In this example we had 12 crystals of space group Cm and wanted to find one with a volume per atom of 26.09 Å³, within 0.80 Å³. We calculated the volume per atom with PBE in VASP, one candidate at a time.

We already had the mean atomic mass of all candidates, as shown in the table below.

```
candidate	mean atomic mass (u)
ScAl3N4	23
AlN	20
Ni4Si3	46
Cd3Sn2Pb11	178
InP	73
PbO	112
BaTiO3	47
Bi6Te8Se	157
PbS	120
InGe3O3	54
Mn3B4	30
Be3Br	27
```

From earlier results we knew that, for crystals of space group Cm, the volume per atom mostly rose with the mean atomic mass. So when we needed a larger volume per atom, we looked at candidates with a higher mean atomic mass. The search started with Be3Br. The calculation gave 15.48 Å³. We were below the target. Following the rule of thumb, we tried InP, whose mean atomic mass of 73 u is higher. The result was 26.46 Å³. That was close enough, and we had found the crystal we were after.